At which pressure does the mean nearest-neighbour distance of InP (zinc blende) come to 2.5210 Å, within 0.0030 Å? We answer this with PBEsol calculations in VASP. Calculations are available only at 0, 2, 4 and 6 GPa.

The first run, at 0 GPa, gives 2.5457 Å.

It is known that pressure usually brings the atoms closer together. As the result was too high, the search moved to 4 GPa and obtained 2.5011 Å.

Drawing a straight line through the last two results gives about 2.2 GPa for the target. At 2 GPa, the nearest setting available, the result is 2.5220 Å.

The result meets the target of 2.5210 Å within the tolerance, ending the search after three runs.